Calculations with PBEsol in GPAW 26.7.0 with local orbitals are used to determine the pressure at which In2Ge2O7 (C2/m) attains a band gap of 2.20 eV, to within 0.02 eV. The geometries on which these values rest were obtained earlier by relaxation with r2SCAN. The search is confined to the settings 0, 1.5, 3 and 6 GPa, since these are the only ones at which a run can be made.

The search opens with a run at 0 GPa, which gives 1.89 eV. Since the first run used a boundary setting and fell short of the target, there was no choice about the direction in which to proceed. The following run, with 3 GPa, gave 2.05 eV. The last two runs, joined by a straight line, suggest that the target is reached at about 5.8 GPa. We therefore take 6 GPa, the nearest setting, and obtain 2.19 eV. This lies within the tolerance, and the search ends here.